# Steering CdCu2SnTe4 (I-42m) towards a target in-plane stress through the biaxial strain in the (110) plane

We set out to find which biaxial strain in the (110) plane gives CdCu2SnTe4 (I-42m) an in-plane stress of −1.648 GPa, within 0.200 GPa, by calculating with MACE-MPA-0 in MACE 0.3.16. The calculations can only be run at a fixed set of settings, however: -2.4, -1.2, +1.2 and +2.4 %.

A first calculation at +1.2 % comes out at 0.860 GPa.

At this point the value is too high. It is well established that more stretching needs more tensile stress, so −1.2 % is the sensible next step. It gives −0.877 GPa.

The linear estimate from the two latest runs is about −2.3 %. Running at −2.4 %, the nearest possible setting, gives −1.754 GPa.

That lies within the tolerance, and no further runs are needed.